**Finding a crystal with the wanted minimum direct gap among crystals of three elements**

Our target is a minimum direct gap of 2.483 eV, within 0.100 eV, among 12 crystals of three elements. The minimum direct gap is calculated one crystal at a time with r2SCAN+D3(BJ) in GPAW.

The mean atomic mass is already known for every candidate, as listed below.

| candidate | mean atomic mass (u) |
|---|---|
| WMoTe4 (Cm) | 132 |
| Hf3Se5S (R3) | 107 |
| InPS4 (I222) | 46 |
| BiSI (Pnma) | 123 |
| CsRbH2 (R-3m) | 55 |
| WMoSe4 (Cm) | 99 |
| RbLiSe (P4/nmm) | 57 |
| Mo2SeS3 (Pm) | 61 |
| Ga3SbAs2 (I-4m2) | 80 |
| Cd2AsI (R3m) | 107 |
| BiTeI (P6_3mc) | 154 |
| HgCdSe2 (P-4m2) | 118 |

For crystals of three elements, earlier results suggest a simple rule: a higher mean atomic mass mostly means a smaller minimum direct gap. We follow it here.

Our first calculation, for BiTeI, gives 1.525 eV. The value is too low. Going to a lower mean atomic mass, the next candidate is HgCdSe2 at 118 u, giving 0.223 eV. The rule of thumb fails for HgCdSe2, whose result moves away from the target. The mean atomic mass is not everything, so the search goes on. Since the result is below the target, we pick InPS4, with a lower mean atomic mass of 46 u. Result: 2.495 eV. Close enough to 2.483 eV. This crystal is the one we were after.